### Locating a specified maximum instantaneous d-shell moment among crystals of two elements

Candidates: 10 crystals of two elements. The maximum instantaneous d-shell moment of each is calculated in turn with PBEsol+DMFT in w2dynamics until one reaches 0.99 μB within 0.04 μB. Structures: relaxed in advance with r2SCAN, not with the method used for these values. The DMFT results are for the paramagnetic state at 600 K.

Maximum lasting d-shell moment for each candidate, from earlier calculations:

| candidate | max. lasting moment of a d shell (μB) |
|---|---|
| Ti3Mo2 (R-3m) | 0.17 |
| PdSi (Pnma) | 0.02 |
| CrNi4 (I4/m) | 0.88 |
| Nb3W5 (Im-3m) | 0.04 |
| Al3Ni (Pmmm) | 0.05 |
| Ta5Mo (Cmmm) | 0.04 |
| Ni2Si (antifluorite) | 0.07 |
| Ti3Cu4 (I4/mmm) | 0.39 |
| CoCu (CsCl type) | 1.23 |
| V7Cu (Im-3m) | 0.41 |

Guide for crystals of two elements: a larger maximum lasting d-shell moment mostly means a larger maximum instantaneous d-shell moment, according to earlier results. Candidate 1: Ti3Cu4. Result: 1.70 μB. Since the value exceeds the target, PdSi is chosen next for its smaller maximum lasting d-shell moment of 0.02 μB. Result: 0.78 μB. A straight line through the last two results places the target at a maximum lasting d-shell moment of about 0.10 μB. Of the remaining candidates, Ni2Si is nearest, at 0.07 μB, and gives 0.98 μB. This is the crystal sought, and the search ends.